This study searches among 14 germanium-doped crystals that contain silicon for one with a change in volume per atom of 0.59 %, to within 0.04 %, calculating candidates one by one with PET-OMat-S in UPET. For each candidate, the distance to the site's neighbours has been computed before. The following table lists these values.

| candidate | crystal structure | defect | mean distance to neighbours (Å) |
|---|---|---|---|
| Ti3IrSi4 | Pm | Ge-doped, cell of 32 atoms | 2.6097 |
| Si3Se2O4 | C2 | Ge-doped, cell of 27 atoms | 1.8098 |
| SrSi2 | P4_332 | Ge-doped, cell of 24 atoms | 2.4629 |
| CoNiSi4 | P4/mmm | Ge-doped, −1% biaxial strain in the (001) plane, cell of 24 atoms | 2.3628 |
| Al2SiO5 | Pnma | Ge-doped, cell of 32 atoms | 1.7545 |
| BeSiN2 | Pna2_1 | Ge-doped, cell of 32 atoms | 1.8557 |
| Sc4Ir7Si6 | Im-3m | Ge-doped, cell of 34 atoms | 2.5839 |
| Si3SnO8 | Immm | Ge-doped, cell of 48 atoms | 1.9128 |
| YIr2Si2 | I4/mmm | Ge-doped, cell of 25 atoms | 2.4805 |
| CdSiP2 | I-42d | Ge-doped, cell of 40 atoms | 2.5833 |
| AlAgSiO4 | I-4 | Ge-doped, cell of 35 atoms | 1.7812 |
| Fe11Si5 | Pm-3m | Ge-doped, cell of 32 atoms | 2.4674 |
| HgSiN2 | R3m | Ge-doped, cell of 28 atoms | 1.7574 |
| Cr3Si | Pm-3n | Ge-doped, cell of 32 atoms | 2.5529 |

Previous work on germanium-doped crystals that contain silicon indicates that a larger distance to the site's neighbours usually accompanies a smaller change in volume per atom. This relation helps decide which candidate to try next.

1. We begin with Ge-doped Fe11Si5, for which the calculation gives 0.94 %.
2. To bring the value down toward the target, we move to a larger distance to the site's neighbours with Ge-doped Sc4Ir7Si6, whose distance to the site's neighbours is 2.5839 Å. Its result is 0.42 %.
3. Joining the last two results with a straight line points to a distance to the site's neighbours of about 2.5458 Å. Among those still untried, Ge-doped Cr3Si (2.5529 Å) is nearest, and its result is 0.57 %.

The result falls within the tolerance, so this crystal is the one sought, found after three runs.